**On the biaxial strain in the (001) plane required for a prescribed mean nearest-neighbour distance of ScGaSiGeO7 (P1)**

The aim is to identify the biaxial strain in the (001) plane for which ScGaSiGeO7 (P1) exhibits a mean nearest-neighbour distance of 1.7454 Å within 0.0010 Å. The calculations employ MACE-MPA-0 as implemented in MACE 0.3.16. Calculations could be carried out only at -3, -2, -1 and 0 %.

We begin at -1 %, which gives 1.7526 Å. The current value is too high. As stretching a crystal usually moves its atoms apart, the appropriate next setting is -3 %, for which the calculation returned 1.7393 Å.

The straight line through the preceding two runs meets the target at roughly -2.1 %. At the nearest available setting, -2 %, the result is 1.7457 Å. With this result inside the tolerance, the search is complete after three runs in total.